At which pressure does the band gap of GaSb (zinc blende) come to 0.20 eV, within 0.02 eV? This is determined here by calculations with PBEsol, carried out in Quantum ESPRESSO 7.5. Runs can be performed at 1, 2, 3 and 4 GPa, and at no settings in between.

At 2 GPa, the first calculation gives a value of 0.27 eV.
The first value lies above the target, but with only one point the direction is unclear. A second run at 1 GPa gives 0.15 eV.
Both neighbouring settings, 1 GPa and 2 GPa, miss the tolerance, although the target of 0.20 eV lies between their results. The search therefore reports 1 GPa as the closest, with 0.15 eV. Interpolating linearly between the two results gives an estimate of about 1.4 GPa.